# Matching a desired density among crystals of space group I2_12_12_1

Among 14 crystals of space group I2_12_12_1, the search looks for one whose density comes to 4.427 g/cm³, give or take 0.100 g/cm³, calculating candidates one by one with r2SCAN in the unnamed plane-wave code. Each candidate comes with a known mean atomic mass, collected in the table below.

\begin{tabular}{lr}
\hline
candidate & mean atomic mass (u) \\
\hline
ZrTaV4 & 79.32 \\
Zn2HgSe3 & 94.71 \\
MgSiAsP & 39.57 \\
ZnGeAsP & 60.98 \\
CdAsP & 72.77 \\
MgPbAsP & 84.35 \\
ZnCd2Se3 & 87.85 \\
Zn2HgS3 & 71.25 \\
SbNO & 50.59 \\
Al3AgAsPTe2 & 68.74 \\
AlAuSeS & 83.75 \\
CdSiAsP & 61.60 \\
ZnSnSbP & 84.21 \\
ZnGeSbP & 72.69 \\
\hline
\end{tabular}

Earlier results for crystals of space group I2_12_12_1 offer a useful guide: among them, a higher mean atomic mass mostly goes with a higher density. That pattern shapes the choice of which candidate to try.

For ZnCd2Se3, the first crystal tried, the result is 6.126 g/cm³.

The value lies above the target. A lower mean atomic mass is needed, and Al3AgAsPTe2, with 68.74 u, gives 4.411 g/cm³.

This is within the tolerance of the target value, so this crystal is the answer.